**Selecting from crystals of three elements by maximum zone-centre phonon frequency without LO shift**

The task is to find, among 9 crystals of three elements, a crystal whose maximum zone-centre phonon frequency without LO shift is 214.6 cm⁻¹, with a tolerance of 20.0 cm⁻¹. Each candidate is calculated in turn using MACE-MPA-0 in MACE 0.3.16. For each candidate, the volume per atom is already known from previous calculations. These values are collected below.

```json
[
  {"candidate": "ScBiO3 (I4/mcm)", "volume per atom (Å³)": 13.416},
  {"candidate": "VCuS2 (P-3m1)", "volume per atom (Å³)": 14.482},
  {"candidate": "Zr3CN2 (P-3m1)", "volume per atom (Å³)": 12.485},
  {"candidate": "CoNi6Pd (P4/mmm)", "volume per atom (Å³)": 11.568},
  {"candidate": "ScAl3O6 (Cm)", "volume per atom (Å³)": 9.901},
  {"candidate": "TaNbCo4 (R-3m)", "volume per atom (Å³)": 12.766},
  {"candidate": "TiCo2Pd (P4mm)", "volume per atom (Å³)": 13.326},
  {"candidate": "CrMoN2 (P6_3/mmc)", "volume per atom (Å³)": 9.323},
  {"candidate": "Pb5Se4S (I4/mmm)", "volume per atom (Å³)": 29.664}
]
```

Since earlier results for crystals of three elements show the maximum zone-centre phonon frequency without LO shift mostly to be lower when the volume per atom is larger, the candidates are chosen with this in mind.

For the first candidate, CoNi6Pd, the maximum zone-centre phonon frequency without LO shift comes out at 255.5 cm⁻¹. Since the value exceeds the target, the next candidate should have a larger volume per atom. This is TaNbCo4, at 12.766 Å³, which yields 325.6 cm⁻¹. The result for TaNbCo4 moved away from the target, against the rule of thumb, so volume per atom is not all that counts. The search goes on. Since the value exceeds the target, the next candidate should have a larger volume per atom. This is ScBiO3, at 13.416 Å³, which yields 706.0 cm⁻¹. This goes against the rule of thumb: ScBiO3 lies further from the target than before. Volume per atom is therefore not all that matters, and we carry on. As the result lies above the target, the next choice is Pb5Se4S, with a larger volume per atom of 29.664 Å³. It gives 209.7 cm⁻¹. The result fits the target, so this is the crystal in question. In all, four runs were made.